Which of 12 crystals that contain tellurium has a minimum direct gap of 2.6 eV, within 0.1 eV? We calculate the minimum direct gap one candidate at a time with GLLB-SC in GPAW. Structural relaxation was done in a separate step with r2SCAN, ahead of these calculations.

The candidates and their mean atomic mass, which is known in advance, are as follows.

| candidate | structure | mean atomic mass (u) |
|---|---|---|
| ZnCdTe2 | Cm | 108.25 |
| Ge4SnTe5 | Cm | 104.72 |
| Ca2TeSe | R-3m | 71.68 |
| SrGa2Te4 | Cccm | 105.35 |
| Zn3TeSeS | Imm2 | 72.46 |
| GeSn2Te2Se | P3m1 | 107.37 |
| ZnCdTe2 | I-42d | 108.25 |
| Mg2Cd2Te3Se | Fmm2 | 91.90 |
| MgZn2Te3 | Cm | 89.64 |
| Mg2TeSe | I-42d | 63.80 |
| HgTe | P3_121 | 164.09 |
| CdPbTe2 | P3m1 | 143.70 |

Earlier results give us a hint for crystals that contain tellurium. Those whose mean atomic mass is higher mostly have a minimum direct gap that is smaller, so we pick candidates with that in mind.

The search begins with Mg2TeSe, which gives 4.5 eV. Since the result is above the target, we pick a crystal with a higher mean atomic mass, namely ZnCdTe2 (Cm) (108.25 u). It gives 1.5 eV. A linear estimate from the last two results points to a mean atomic mass near 91.95 u. Among those left, Mg2Cd2Te3Se is closest with 91.90 u, and its result is 2.6 eV. That lies close enough to 2.6 eV, so this is the crystal the search was meant to find.